This part asks at which share of As replaced by Bi the formation energy of NiAsP (Pca2_1) comes to -0.3026 eV/atom, with a tolerance of 0.0100 eV/atom. To answer this, calculations were run with PET-OMat-S in UPET. No settings other than 0, 25, 50, 75 and 100 % can be used in the calculations.

The first run, at 50 %, gives -0.1592 eV/atom.

So far the value is too high, and one run cannot tell which way to go. The second run, at 0 %, gives -0.3032 eV/atom.

The result is within the tolerance, so the search is complete after two runs.